# Determination of the thickness of a film with (010) faces at which Ta2AsP (Imm2) attains a given mean nearest-neighbour distance

The question to be answered is at which thickness of a film with (010) faces the mean nearest-neighbour distance of Ta2AsP (Imm2) reaches 2.441 Å, within 0.004 Å. It is answered by calculations with PET-OMAD-S in UPET. Only a limited set of settings is available for the calculations, namely 3.4, 5.1, 6.8 and 8.5 Å.

First, the calculation is carried out at 8.5 Å. The result is 2.511 Å. The first run was made at the extreme setting, and the value obtained is too high. Only settings on one side remain, so 6.8 Å is taken next. It gives 2.505 Å.

The change was in the right direction but too small. A run at 5.1 Å, further along, yields 2.502 Å. As the previous step was correct in direction but short of the target, the next run is made at 3.4 Å, giving 2.440 Å. This value is accepted, as it lies within the tolerance of the target.

All runs described above are listed below in the order in which they were carried out.

```
thickness (Å),mean nearest-neighbour distance (Å)
8.5,2.511
6.8,2.505
5.1,2.502
3.4,2.440
```